Which of 12 crystals that contain aluminium has a shear modulus of 53.27 GPa, within 3.00 GPa? We calculate the shear modulus with SevenNet-l3i5 in SevenNet, one candidate at a time.

Here are the values of formation energy for the candidates, known from earlier calculations.

| candidate | formation energy (eV/atom) |
|---|---|
| AlGa3Pb2O8 (P1) | −1.88 |
| Al2GaB3N6 (P3m1) | −0.78 |
| LuScAl2O6 (P-3m1) | −3.29 |
| Al3Ga2Sb2P3 (R3m) | −0.33 |
| Al2GaInSb2AsP (Cm) | −0.26 |
| LuAlGa2O6 (R3) | −2.53 |
| Ba2TaAlO6 (Fm-3m) | −2.99 |
| NbAlO4 (P2/c) | −2.73 |
| Al2Ga2InAs5 (Cm) | −0.38 |
| Al3SbAs2 (P3m1) | −0.36 |
| Al7SbAs2P4 (Cm) | −0.51 |
| Mg3AlInO6 (R3m) | −2.50 |

When choosing among crystals that contain aluminium, it helps that a higher formation energy has mostly gone with a lower shear modulus in earlier results for such crystals. We let this guide the search.

Our first calculation is for LuScAl2O6, with a result of 92.22 GPa. The value lies above the target, so we turn to AlGa3Pb2O8, whose formation energy of −1.88 eV/atom is higher. It comes out at 30.78 GPa. Drawing a straight line through the last two results, we expect the target near a formation energy of −2.40 eV/atom. The closest remaining candidate is Mg3AlInO6, at −2.50 eV/atom, which gives 53.97 GPa. This is the crystal we were looking for.